We want the volume per atom of SiO2 (P6_222) to come to 13.516 Å³, within 0.050 Å³, by changing the pressure. Calculations with TPSS in VASP 6.6.1 show when it does. Only the settings 0, 2.5, 5 and 10 GPa are available for runs.

Start with 10 GPa: the result is 13.066 Å³.

The value is too low. Since pressure lowers the volume per atom, the next setting to try is 5 GPa, which gives 13.499 Å³.

This meets the target within the tolerance, and the search ends.